**A target transverse speed of sound among crystals that contain germanium**

Which of these 12 crystals that contain germanium reaches a transverse speed of sound of 2.78 km/s? A miss of up to 0.07 km/s is allowed. We compute the transverse speed of sound of one candidate after another, using MACE-MPA-0 in MACE. The table below gives the known mean atomic mass of each candidate.

<table>
<tr><th>candidate</th><th>structure</th><th>mean atomic mass (u)</th></tr>
<tr><td>Si3GeSn</td><td>R3m</td><td>55.12</td></tr>
<tr><td>CdSiGeSnO7</td><td>P1</td><td>40.35</td></tr>
<tr><td>Ni3RuSi2Ge2</td><td>Pm</td><td>59.82</td></tr>
<tr><td>ZrFe6Si5Ge</td><td>P-6m2</td><td>49.18</td></tr>
<tr><td>Ca3GeSe4</td><td>Pmmm</td><td>63.59</td></tr>
<tr><td>Pd3Ir3Si2Ge</td><td>P-6</td><td>113.86</td></tr>
<tr><td>TaCo6Ge6</td><td>P6/mmm</td><td>74.64</td></tr>
<tr><td>GeC</td><td>wurtzite</td><td>42.32</td></tr>
<tr><td>ZrCoSi2Ge2</td><td>R3m</td><td>58.60</td></tr>
<tr><td>Ni4Si3Ge</td><td>R3</td><td>48.96</td></tr>
<tr><td>Co6Ni2Si3Ge</td><td>Pm</td><td>52.32</td></tr>
<tr><td>Pt4SiGe</td><td>C2/m</td><td>146.84</td></tr>
</table>

We use a rule from earlier results for crystals that contain germanium. A higher mean atomic mass usually comes with a lower transverse speed of sound. This guides the choice. Co6Ni2Si3Ge comes first. Its transverse speed of sound is 3.35 km/s. That is too high. So we pick a crystal with a higher mean atomic mass: Ca3GeSe4, whose mean atomic mass is 63.59 u. It gives 2.79 km/s. So this crystal is the one sought. We stop here.